At which biaxial strain in the (0001) plane does the density of Al2AsP (P3m1) reach 3.052 g/cm³, give or take 0.009 g/cm³? Calculations with LDA in the unnamed code can answer that. The possible settings are -2, -1, 0, +1 and +2 %. Runs at other values are not an option.

The first run, at 0 %, gives 3.139 g/cm³. Physics gives a clear hint here, since stretching a crystal usually lowers its density. As the value so far is too high, the next step is +1 %, which yields 3.094 g/cm³. On a straight line through the last two points, the target sits at about +1.9 %. The closest setting available is +2 %, with a result of 3.049 g/cm³. That is close enough, and the search ends.